Calculations with PBE+D3(BJ) in CP2K were used to find the biaxial strain in the (0001) plane at which the strain normal to the plane of GaIn3TeSe3 (P3m1) is −1.757 %, within 0.200 %. The setting can only take the values -2.4, -1.2, +1.2 and +2.4 %.

Starting at −2.4 % gives 1.682 %. The value so far is too high. Since a crystal that is stretched in a plane usually gets thinner across it, the next setting to try is −1.2 %, which gives 0.863 %. A straight-line estimate through the last two runs gives about +2.6 %. Running the nearest setting, +2.4 %, yields −1.647 %. That is within the tolerance of the target, so the search stops here after three runs.